Here the pressure serves as the setting to be tuned. The goal is a volume per atom of 13.57 Å³ for BeS (zinc blende), within 0.07 Å³, as calculated with PBEsol in VASP 6.6.1. Each calculation must use one of the settings 0, 3, 6, 9 and 12 GPa. Settings outside this list are not available.

The initial setting is 6 GPa. It gives 13.41 Å³. The last result was too low. The correction follows from the fact that pressure lowers the volume per atom. The next run was made at 3 GPa. This gave 13.77 Å³. No available setting gives a result within the tolerance. The target of 13.57 Å³ is bracketed by the neighbouring settings 3 GPa and 6 GPa. Of these, 6 GPa comes closest, with 13.41 Å³. A straight line through the two results meets the target at roughly 4.7 GPa.